**Searching crystals that contain arsenic for a target effective electron mass**

The task is to find, among 12 crystals that contain arsenic, a crystal with an effective electron mass of 0.684 mₑ, within 0.030 mₑ. Each candidate is calculated in turn with PBEsol in VASP.

The table below lists the minimum direct gap for every candidate, taken from earlier calculations.

| candidate | structure | minimum direct gap (eV) |
|---|---|---|
| InAsO3 | R3m | 3.056 |
| TaPb2AsO6 | Amm2 | 1.393 |
| AlGa2As2P | Cm | 1.258 |
| Al2SbAs | F-43m | 0.451 |
| Al2AsPO8 | I-4 | 4.624 |
| AlGa5As6 | P31m | 0.580 |
| Al3Ga2As4P | I-4m2 | 1.121 |
| NbAsS4 | I-4 | 0.494 |
| NaSrAs | half-Heusler | 1.483 |
| GaAsS4 | I-4 | 1.957 |
| ZnGa4As4S | R3m | 0.505 |
| As3N5 | Imm2 | 1.507 |

For crystals that contain arsenic, earlier results suggest a simple guide: a larger minimum direct gap usually comes with a larger effective electron mass.

The search begins with AlGa5As6, which gives 0.049 mₑ. With the result below the target, the next choice is InAsO3, which has a larger minimum direct gap of 3.056 eV. Its result is 0.448 mₑ. Linear estimate from the last two results: a minimum direct gap of about 4.521 eV. The nearest remaining candidate is Al2AsPO8, with 4.624 eV, and it gives 0.699 mₑ. That matches the target of 0.684 mₑ, so this is the crystal we were looking for, found after three runs.